Using MACE with MACE-MPA-0, we determine the pressure at which the density of ZnCO3 (R-3c) comes to 4.82 g/cm³, allowing a tolerance of 0.03 g/cm³. Runs are limited to 0, 5, 10, 15 and 20 GPa, and no intermediate settings are available.

We begin at 15 GPa, which gives 4.70 g/cm³. So far the value is too low. It is known that pressure raises the density. The search therefore moves to 20 GPa, which gives 4.83 g/cm³. With this, the target of 4.82 g/cm³ is met within the tolerance, and the search stops here. Between the runs, the value 4.82 g/cm³ itself would correspond to roughly 19.62 GPa.